### Finding a crystal with a wanted transverse speed of sound among crystals of space group C2

We calculate the transverse speed of sound of 14 crystals of space group C2 with MACE-MPA-0 in MACE, one candidate at a time, until one comes within 0.10 km/s of 2.15 km/s. Here is the mean nearest-neighbour distance for each candidate, as found in earlier calculations.

| candidate | mean nearest-neighbour distance (Å) |
|---|---|
| LaYTa2O8 | 1.99 |
| TaNb7C4N4 | 2.24 |
| K6TaNbSe16 | 2.63 |
| KInP2O7 | 1.71 |
| AuPtSn6Bi2 | 2.86 |
| AlGaCu2Te2Se2 | 2.50 |
| GaInTeSe | 2.71 |
| Li4ZrPbO6 | 2.11 |
| Al3AsP2O12 | 1.62 |
| Cu2GePbSe2S2 | 2.39 |
| CdSi2SnO7 | 1.73 |
| Ge7Sn5 | 2.62 |
| ZrTiSi3Ge | 2.63 |
| Mg3ZnGe4O12 | 1.82 |

For crystals of space group C2, earlier calculations suggest that as mean nearest-neighbour distance rises, transverse speed of sound tends to fall. The choice of the next candidate follows this trend.

Our first calculation is for Al3AsP2O12, with a result of 3.35 km/s.

Too high, so we pick a candidate with a larger mean nearest-neighbour distance. LaYTa2O8 has 1.99 Å and gives 2.87 km/s.

Drawing a straight line through the two latest results, we expect the target near a mean nearest-neighbour distance of 2.54 Å. The closest remaining candidate is AlGaCu2Te2Se2 (2.50 Å), which gives 2.09 km/s.

This is the crystal we were looking for, and the search ends here.